### Searching crystals of four elements for a target mean nearest-neighbour distance

The task is to find, among 10 crystals of four elements, a crystal whose mean nearest-neighbour distance is 1.8763 Å within 0.0300 Å. Each candidate is calculated in turn with MACE-MPA-0, using MACE. Known values of the mean atomic mass for the candidates are listed here.

| candidate | structure | mean atomic mass (u) |
|---|---|---|
| TaIrWMo | F-43m | 163 |
| Ta2VCN2 | P3m1 | 75 |
| Mg2SiGeO6 | R3 | 25 |
| Al2GaB3N6 | P31m | 20 |
| ZrHfVN3 | Imm2 | 60 |
| Fe6Ni2As3P | Pm | 59 |
| Zr2Ti2NbN5 | C2/m | 44 |
| YbGdAl2O6 | P-3m1 | 48 |
| TaAlCoAg | F-43m | 94 |
| Na2Al3AgO6 | C2/c | 28 |

Earlier results for crystals of four elements show that those with a higher mean atomic mass mostly have a larger mean nearest-neighbour distance. This guides the choice of the next candidate.

1. We start with ZrHfVN3 and obtain 2.0119 Å.
2. Too high, so we move to a lower mean atomic mass. For Zr2Ti2NbN5, with 44 u, the result is 2.1681 Å.
3. The result for Zr2Ti2NbN5 moved away from the target, against the rule of thumb. So the mean atomic mass is not all that counts, and the search goes on. Being above the target, this calls for a lower mean atomic mass. Al2GaB3N6, at 20 u, gives 1.6451 Å.
4. A straight line through the last two points reaches the target at a mean atomic mass near 31 u. Closest among the rest is Na2Al3AgO6, with 28 u, giving 2.0577 Å.
5. Above the target: the next choice is Mg2SiGeO6, with a lower mean atomic mass of 25 u, giving 1.8667 Å.

That meets the tolerance. The search ends here after five runs.